# Tuning the minimum direct gap of GaSe (P6_3/mmc) by varying the strain along [1-100] under uniaxial stress

We sought the strain along [1-100] under uniaxial stress at which the minimum direct gap of GaSe (P6_3/mmc) reaches 1.578 eV, within 0.010 eV. The minimum direct gap was calculated with r2SCAN+D3(BJ) in GPAW 26.7.0. Only -1.5, -0.75, 0, +0.75 and +1.5 % are available as settings for the runs.

At 0 %, the result is 1.504 eV. Since the result is too low, we tried +0.75 % to see the trend. It gives 1.429 eV.

From a straight line through the last two results, the target lies at about −0.74 %. At −0.75 %, the closest setting, the value is 1.575 eV. The search stops here, since the result matches 1.578 eV within the tolerance.